The task is to find, among 12 crystals that contain arsenic, one with a formation energy of −0.287 eV/atom, to within 0.010 eV/atom. Each candidate needs its own revPBE+D3(BJ) calculation in VASP. For each candidate we already know the volume per atom from previous calculations, as the table shows.

\begin{tabular}{lr}
\hline
candidate & volume per atom (Å³) \\
\hline
Al3Sb2As (Imm2) & 26.445 \\
Ga3Sb2As (Imm2) & 26.364 \\
AlInAsP (Pmm2) & 23.668 \\
GaAs (zinc blende) & 22.570 \\
Al2SbAs (R3m) & 25.449 \\
Al2Ga3InAs6 (P3m1) & 23.429 \\
Ga2SbAs (R3m) & 25.499 \\
Al4AsP3 (P-43m) & 20.473 \\
Al4As3P (P-43m) & 21.728 \\
In3Sb2As (Imm2) & 32.412 \\
In2SbAs (R3m) & 31.399 \\
AlB5As6 (P-6m2) & 18.041 \\
\hline
\end{tabular}

Earlier results for crystals that contain arsenic show that a larger volume per atom mostly goes with a higher formation energy. We use this to choose the next candidate.

The first candidate is Ga3Sb2As, and its formation energy comes out as −0.125 eV/atom. Since the value exceeds the target, AlInAsP comes next, with a smaller volume per atom of 23.668 Å³. It gives −0.266 eV/atom. A straight line through the two latest results reaches the target at a volume per atom of about 23.266 Å³. The best match left is Al2Ga3InAs6 (23.429 Å³), and it yields −0.261 eV/atom. With Al2Ga3InAs6, the value moves the wrong way. The volume per atom does not tell the whole story, so you keep searching. Since the value exceeds the target, GaAs comes next, with a smaller volume per atom of 22.570 Å³. It gives −0.282 eV/atom. The value is close enough to −0.287 eV/atom, so this crystal is the answer.